The task is to find which of 12 crystals that contain oxygen has a minimum direct gap of 1.211 eV, within 0.200 eV. The minimum direct gap is calculated one candidate at a time with PBE in VASP 6.6.1. From earlier calculations, the formation energy of each candidate is already known:

| candidate | formation energy (eV/atom) |
|---|---|
| CuAgN2O4 (Cm) | -0.1801 |
| CsNbO3 (Amm2) | -2.4403 |
| NaNO2 (Imm2) | -0.8961 |
| SrZr2SnO6 (Amm2) | -2.8669 |
| SrHfO3 (Cmcm) | -3.4044 |
| Mg5HgO6 (P2/m) | -2.2115 |
| W3MoO12 (Pmmm) | -2.0756 |
| NiO2 (Fd-3m) | -0.6943 |
| V2Pb2O7 (Fd-3m) | -1.8013 |
| Zr2AgSbO6 (P4/mmm) | -2.1037 |
| Li3VO4 (Pmn2_1) | -2.4104 |
| LaLuTa2O8 (C2) | -3.2551 |

For crystals that contain oxygen, earlier results suggest a trend: the formation energy and the minimum direct gap tend to move in opposite directions, so those with a higher formation energy mostly have a smaller minimum direct gap. This guides which one to pick.

1. Starting with Li3VO4, the calculated minimum direct gap is 3.995 eV.
2. This is more than the target, which points toward a higher formation energy. NiO2, with -0.6943 eV/atom, gives 1.161 eV.

That is close enough to 1.211 eV, so the search stops with this crystal.